# Looking for the right maximum zone-centre phonon frequency without LO shift among crystals that contain oxygen

Here we search for a maximum zone-centre phonon frequency without LO shift of 393.92 cm⁻¹, within 20.00 cm⁻¹, among 10 crystals that contain oxygen. Candidates are calculated one at a time with optB88-vdW in VASP. From earlier calculations we already know the mean nearest-neighbour distance of every candidate. Here they are:

| candidate | mean nearest-neighbour distance (Å) |
|---|---|
| WO2 (R3m) | 2.0552 |
| PbO (P4/nmm) | 2.3489 |
| Cu2O (antifluorite) | 2.2323 |
| YAlO3 (cubic perovskite) | 2.0026 |
| GeCO4 (I-4) | 1.4695 |
| SiO2 (I-42d) | 1.6271 |
| Li2O (antifluorite) | 2.0005 |
| SrTiO3 (cubic perovskite) | 2.1252 |
| AlCuO2 (P6_3/mmc) | 1.8904 |
| Ba2SnO4 (I4/mmm) | 2.2431 |

To choose the next candidate, we use a trend seen in earlier results for crystals that contain oxygen: those with a larger mean nearest-neighbour distance mostly have a lower maximum zone-centre phonon frequency without LO shift.

1. Our first run is for AlCuO2, which gives 827.54 cm⁻¹.
2. The value is too high, so we choose PbO, which has a larger mean nearest-neighbour distance of 2.3489 Å. The calculation gives 393.20 cm⁻¹.

This is within the tolerance, so this crystal is the one we were looking for.